# Mean nearest-neighbour distance of ScInAsI (P-6m2) as a function of pressure

This section describes a search for the pressure that brings the mean nearest-neighbour distance of ScInAsI (P-6m2) to 2.731 Å, within a tolerance of 0.002 Å. All runs used vdW-DF-C09 in SIESTA. The setting can take only the values 0, 1, 2 and 3 GPa, and no other values were available for the calculations.

We started at 0 GPa, which gives 2.765 Å. Our value is too high. We know that pressure usually brings the atoms closer together, so the next setting to try is 2 GPa, and it yields 2.731 Å. This is within the tolerance, so the search is complete.